## Biaxial strain in the (001) plane as a handle on the density of FeRh (CsCl type)

I looked for the biaxial strain in the (001) plane that brings the density of FeRh (CsCl type) to 9.823 g/cm³, within 0.005 g/cm³, using PET-OMat-S in UPET 0.3.1. The calculations can only be done at -4.5, -3, -1.5 and 0 %. Any answer has to come from that set.

At 0 %, the first calculation comes out at 9.738 g/cm³. The current value is too low, and stretching a crystal usually lowers its density. That makes −3 % the sensible next step. It gave 9.807 g/cm³. Right direction, not enough distance. Going further to −4.5 % gives 9.833 g/cm³. The target of 9.823 g/cm³ falls between the results for −4.5 % and −3 %, two neighbouring settings, yet neither one is close enough. −4.5 % comes nearest at 9.833 g/cm³. Interpolating linearly between them puts the target at roughly −3.9 %.